For Sn4Te3SeS4 (single layer), the biaxial strain in its plane is varied until the mean nearest-neighbour distance reaches 2.7234 Å within 0.0010 Å. Each run is a CHGNet 0.3.0 calculation in the chgnet package. Results are available for 0, +1, +2 and +4 %, and nowhere in between.

Starting at 0 % gives a value of 2.7200 Å. It is known that stretching a crystal usually moves its atoms apart. With the current value too low, the next setting is +2 %, and it gives 2.7320 Å.

A straight line through the last two runs reaches the target at about +0.6 %. The nearest available setting is +1 %, which gives 2.7263 Å. Although the target of 2.7234 Å lies between the results for 0 % and +1 %, no available setting reaches it within the tolerance. These two settings are neighbours. The closest result belongs to +1 %, at 2.7263 Å, and interpolating linearly gives about +0.5 % for the target.

In the order in which they were made, the runs described above are as follows.

| strain (%) | mean nearest-neighbour distance (Å) |
|---|---|
| 0 | 2.7200 |
| 2 | 2.7320 |
| 1 | 2.7263 |